This section finds, by LDA calculations in VASP, the biaxial strain in the (0001) plane at which the birefringence of SiO2 (P3_121) comes within 0.001 of 0.007. Calculations are available only at 0, +1.2, +2.4 and +3.6 %.

At 0 %, the calculation yields 0.011. The value from the first run, taken at the outermost setting, was too high. This left one side of the range open, and +2.4 % was tried next, with the result 0.002.

By a linear estimate from the two latest runs, the target lies at about +1.1 %. The run is made at +1.2 %, the nearest possible setting, and gives 0.007. This meets the target: at +1.2 %, the value is 0.007. The search took three runs.